# The pressure at which Al2InAs2P (I-4m2) reaches the wanted band gap

For Al2InAs2P (I-4m2), we want a band gap of 1.26 eV (within 0.01 eV) and ask which pressure gives it. Calculations with PBE in CP2K were used to find out. All crystal structures come from an earlier relaxation with r2SCAN. Our choice was restricted to the settings we could actually run, which were 0, 0.5, 1 and 2 GPa.

At 0 GPa, the result is 1.22 eV.

The value from the first run, at the extreme setting, was too low. With only one direction left to go, we moved on to 1 GPa. This run gave 1.28 eV.

A linear estimate based on the last two runs gives about 0.67 GPa. We ran 0.5 GPa, as close to that as possible, and obtained 1.26 eV.

That lies within the tolerance of the target, so no more runs are needed.